### Selection among films with (100) faces by density of states near the Fermi level

The task is to find, among 10 films with (100) faces, one with a density of states near the Fermi level of 0.89 states/eV per atom ± 0.02 states/eV per atom. The candidates are calculated one after another with LDA in the unnamed plane-wave code. The mean nearest-neighbour distance of each candidate is known from earlier calculations and is listed below.

```
candidate         crystal structure                    film  mean nearest-neighbour distance (Å)
ThPd2Si2(100)                I4/mmm                   4.2 Å                               2.5059
TiGe2(100)                     Fddd                   6.2 Å                               2.5181
Si2Pb3C(100)                  I-4m2                   6.2 Å                               2.3981
NiGe(100)                         –  8 Å, Ge at the surface                               2.3219
TaNbN2(100)                    Imm2                   5.8 Å                               2.0859
Li2FeNiO4(100)                I-4m2                   5.9 Å                               1.8806
TaRe(100)                      Cmmm                   9.4 Å                               2.6062
Co3Pd2PtSO5(100)                  –  13 Å, S at the surface                               1.9033
Ni3SiGe2(100)                     –  8 Å, Si at the surface                               2.2809
TiIrO4(100)                       –  10 Å, O at the surface                               1.9045
```

Among films with (100) faces, earlier results show a common trend: the larger the mean nearest-neighbour distance, the higher the density of states near the Fermi level, in most cases. This trend directs the search. We start with Si2Pb3C(100), which gives 0.42 states/eV per atom. Since the value falls short of the target, we turn to a crystal with a larger mean nearest-neighbour distance, TaRe(100) (2.6062 Å). Its result is 0.88 states/eV per atom. With a result this close to 0.89 states/eV per atom, this crystal is the one looked for, and the search is complete.